# A crystal with a specified Young's modulus from among crystals of three elements

Calculations with UPET 0.3.1 at the PET-OMAD-S level were carried out candidate by candidate to find which of 12 crystals of three elements has a Young's modulus of 148.93 GPa within 7.00 GPa. Earlier calculations provide the volume per atom for every candidate, as summarized below.

```json
[
  {"candidate": "Zr3TiO8", "structure": "C222", "volume per atom (Å³)": 13.44},
  {"candidate": "Si2SnPb", "structure": "P3m1", "volume per atom (Å³)": 28.15},
  {"candidate": "LaSc2N3", "structure": "P-3m1", "volume per atom (Å³)": 13.19},
  {"candidate": "Ru3WO8", "structure": "C2/m", "volume per atom (Å³)": 10.58},
  {"candidate": "LuAlSn", "structure": "Imma", "volume per atom (Å³)": 21.88},
  {"candidate": "CsGeI3", "structure": "R3m", "volume per atom (Å³)": 40.64},
  {"candidate": "YInAg2", "structure": "Heusler", "volume per atom (Å³)": 20.32},
  {"candidate": "Ba2Ge5Sn", "structure": "Amm2", "volume per atom (Å³)": 25.73},
  {"candidate": "KSnP", "structure": "P6_3mc", "volume per atom (Å³)": 28.73},
  {"candidate": "AlIn4N5", "structure": "R3m", "volume per atom (Å³)": 14.49},
  {"candidate": "Ga7Sb6As", "structure": "R3m", "volume per atom (Å³)": 27.67},
  {"candidate": "NaAgCl2", "structure": "P3m1", "volume per atom (Å³)": 21.08}
]
```

Earlier results for crystals of three elements show that those with a larger volume per atom mostly have a lower Young's modulus. This guides the choice among the candidates.

A first calculation for NaAgCl2 gives 32.50 GPa. With the result below the target, we turned to LaSc2N3, whose volume per atom of 13.19 Å³ is smaller, and found 199.41 GPa. A linear estimate from the last two results places the target near a volume per atom of 15.58 Å³. The closest remaining candidate is AlIn4N5, with 14.49 Å³. It gives 146.11 GPa. As this value agrees with 148.93 GPa within the tolerance, this is the crystal sought, and the search ends here.